This section describes how I searched for the pressure at which the band gap of Mg2Sn (antifluorite) equals 0.211 eV within 0.007 eV, with calculations at the r2SCAN level in the unnamed code. Only 0, 1, 2 and 3 GPa can be used as settings.

A first run at 0 GPa results in 0.197 eV. The value from the first run, taken at an end of the range, was too low. The settings left to try all lie on the same side of it. Of these, 1 GPa is next, with a result of 0.233 eV. I could not find a setting within the tolerance. The target of 0.211 eV falls between the results for the adjacent settings 0 GPa and 1 GPa. The nearest result is that of 0 GPa, 0.197 eV. Linear interpolation between the two gives an estimate of about 0.4 GPa for the target.